Finding a crystal with a wanted density among crystals that contain nitrogen

Using PBE in SIESTA 5.4.2, we will calculate the density of 14 crystals that contain nitrogen one by one until we find one at 11.778 g/cm³, allowing a deviation of 0.300 g/cm³. We already know the mean atomic mass of all candidates. It is listed below.

| candidate | structure | mean atomic mass (u) |
|---|---|---|
| Ta6CN5 | P2/m | 97 |
| ScTiN2 | Pmmn | 30 |
| Zr2HfVN4 | P4mm | 58 |
| WMoN2 | Pmm2 | 77 |
| TiTaNb5N7 | Cm | 57 |
| TaMoN2 | P-6m2 | 76 |
| Sc2AlN3 | P-3m1 | 26 |
| Zr3Ti2N5 | I4/mmm | 44 |
| LiScBr2N2 | P2_1/c | 40 |
| LaNiBN | P4/nmm | 56 |
| Al2AsN | P-4m2 | 36 |
| CaZn2N2 | P-3m1 | 40 |
| ZrTi3N4 | P4/mmm | 36 |
| Ti4MoN5 | R-3m | 36 |

Here a trend helps: among crystals that contain nitrogen, a higher mean atomic mass mostly goes with a higher density, according to earlier results. This guides which candidate to try next.

The first candidate is Zr3Ti2N5, and its density comes out as 6.436 g/cm³. That falls short, so the next candidate is TaMoN2, with a higher mean atomic mass of 76 u. Its result is 11.912 g/cm³. This is the crystal we were looking for, so the search is finished.